We sought the biaxial strain in the (100) plane at which the strain normal to the plane of Hf4Se7S (Cm) reaches 0.9 % within 0.1 %, using PBE+D3(BJ) calculations in GPAW. Calculations are available only at the following settings: -2.4, -1.2, +1.2 and +2.4 %.

The first setting, -1.2 %, gives a value of 0.5 %. Because a crystal that is stretched in a plane usually gets thinner across it, a value that is too low indicates on which side the target lies. The next run was therefore made at -2.4 % and yielded 0.9 %. This lies within the tolerance of the target value, and the search therefore stops here.